At which biaxial strain in the (0001) plane does the Fermi velocity of ScVAs2 (R-3m) come to 2.14 ×10⁵ m/s, within 0.01 ×10⁵ m/s? This was determined from PBEsol calculations in GPAW. Runs can only be performed at the following settings: -1.6, -0.8, 0, +0.8 and +1.6 %.

The initial run was done at 0 % and yields 2.06 ×10⁵ m/s.

Too low a value is obtained. To find the direction, a further run was made at +0.8 %, with a result of 2.09 ×10⁵ m/s.

The linear estimate based on the last two points is about +2.13 %. Since +1.6 % is the nearest setting that can be used, it was run next and yields 2.13 ×10⁵ m/s.

That lies within the tolerance, and no further runs were needed.